## Searching among crystals that contain lithium for a given mean nearest-neighbour distance

We look among 11 crystals that contain lithium for one with a mean nearest-neighbour distance of 1.7933 Å, within 0.0400 Å. The candidates are calculated one after the other with PBE, using VASP 6.6.1.

The mean atomic mass of each candidate is known already. The values are these:

```
candidate,structure,mean atomic mass (u)
LiSbO2,Pmma,40
BaLi2,P6/mmm,50
Li6WSiO8,Pm,24
Li4ZrS3O,Cmc2_1,26
LiO,P6_3/mmc,11
SrLi4S2Br2,P4/mmm,38
Li3Ge2,P4/mbm,33
LiTl2FeF6,P-3m1,59
Cs3KLi2La2Cl12,P-4m2,58
Li2NbBiO6,R32,41
LiMn2Te4,spinel,90
```

For crystals that contain lithium, previous results indicate that the mean nearest-neighbour distance is mostly larger where the mean atomic mass is higher. The search makes use of this when choosing the next crystal.

1. We start with BaLi2. Its mean nearest-neighbour distance is 3.3171 Å.
2. Since the value exceeds the target, the next candidate should have a lower mean atomic mass. This is LiO, at 11 u, which yields 1.8084 Å.

That matches the target, 1.7933 Å, and the search ends here.